## Locating a target mean nearest-neighbour distance for ZnCoTeO (R3m) by scanning the biaxial strain in the (0001) plane

This work finds, by SevenNet-l3i5 calculations with SevenNet, the biaxial strain in the (0001) plane for which the mean nearest-neighbour distance of ZnCoTeO (R3m) equals 2.0707 Å to within 0.0005 Å. Runs are available at -0.5, 0, +0.5 and +1 % and at no intermediate values.

Starting from 0 %, the result is 2.0697 Å. Physical reasoning sets the next step: stretching a crystal usually moves its atoms apart. As the value is too low, the search continues at +1 % and obtains 2.0755 Å.

The target lies between the results at 0 % and +1 %, so +0.5 % is next. It gives 2.0724 Å. The search ends without a match. Results for 0 % and +0.5 %, which are adjacent settings, bracket the target of 2.0707 Å, but both fall outside the tolerance. Of the two, 0 % comes closest at 2.0697 Å. Linear interpolation places the target near +0.19 %.

All runs described above are listed below in the order in which they were performed.

```
strain (%)  mean nearest-neighbour distance (Å)
0                                        2.0697
1                                        2.0755
0.5                                      2.0724
```